Search among crystals that contain lithium for a specified density

For 13 crystals that contain lithium, the density is computed one by one with PBE using Quantum ESPRESSO, until a value of 4.4 g/cm³ within 0.1 g/cm³ is found.

The following table gives the mean atomic mass, already known, for every candidate.

| candidate | mean atomic mass (u) |
|---|---|
| LiNO3 (R-3c) | 13.8 |
| Li2TaNbO6 (Amm2) | 38.4 |
| Li8SiGeO8 (Amm2) | 15.8 |
| Na5Li2AgO4 (C2/m) | 25.1 |
| NaLiTa2S6 (R3) | 58.4 |
| Li2CuWMoO8 (P1) | 37.3 |
| LiLaRu2O6 (P4/mmm) | 44.4 |
| Li2ZnO2 (P2_1/c) | 22.3 |
| LiAlO2 (P6_3/mmc) | 16.5 |
| Li2BrCl (P4/mmm) | 32.3 |
| Li4MnCuO4 (P2/m) | 21.0 |
| Li6Si2B (P-62m) | 12.1 |
| LiSnTeSe (R3m) | 83.1 |

Earlier results for crystals that contain lithium show that a higher mean atomic mass mostly goes with a higher density. This is used to guide the choice of candidates.

Starting with NaLiTa2S6, the result is 4.7 g/cm³. Since the result is too high, a lower mean atomic mass is required. The candidate LiLaRu2O6 (44.4 u) gives 6.1 g/cm³. The result for LiLaRu2O6 moved away from the target, contrary to the rule of thumb, so the mean atomic mass is evidently not the only factor. The search is continued. As the value lies above the target, Li4MnCuO4 is selected, having a lower mean atomic mass of 21.0 u. It gives 3.5 g/cm³. By a straight line through the last two points, the target lies near a mean atomic mass of 29.1 u. Li2BrCl, with 32.3 u, comes closest and gives 2.8 g/cm³. Contrary to the rule of thumb, the result for Li2BrCl moved away from the target. The mean atomic mass is therefore not a sufficient guide, and the search is continued. As the value lies below the target, Li2TaNbO6 is selected, having a higher mean atomic mass of 38.4 u. It gives 4.4 g/cm³. This is the crystal that was sought, and the search ends after five runs.